## Finding a wanted effective hole mass among crystals that contain nitrogen

Among 15 crystals that contain nitrogen, one is sought whose effective hole mass equals 0.97 mₑ within 0.03 mₑ. Each candidate is calculated in turn with r2SCAN in VASP.

The following table summarizes the band gap of the candidates, as obtained in earlier calculations.

| candidate | band gap (eV) |
|---|---|
| Zn3MoN4 (P2_1) | 0.60 |
| ZrPbN2 (P4/nmm) | 0.99 |
| MgZrN2 (P3m1) | 2.63 |
| Al3Ga2In3N8 (Pm) | 1.55 |
| GaInN2 (R-3m) | 1.04 |
| YAlGa2N4 (I-4m2) | 0.91 |
| HfPbN2 (P4/nmm) | 1.00 |
| Y3GeN3O2 (Fmm2) | 2.72 |
| La3GeN3O2 (Fmm2) | 2.30 |
| YSc4AlN6 (C2/m) | 0.61 |
| YSc8Ga2InN12 (C2/m) | 0.83 |
| Hf5SiN8 (F-43m) | 1.48 |
| Al5InN6 (P3m1) | 1.86 |
| AlB3As2N2 (Cm) | 0.37 |
| LaSc4InN6 (C2/m) | 1.26 |

For crystals that contain nitrogen, earlier results show a general trend: where the band gap is larger, the effective hole mass is mostly larger. This trend guides the choice.

The first candidate is HfPbN2, whose effective hole mass comes out as 0.28 mₑ.

The result lies below the target, so the search turns to Y3GeN3O2, whose band gap of 2.72 eV is larger. Its calculated value is 0.98 mₑ.

That result is within the tolerance, so this is the crystal that was sought.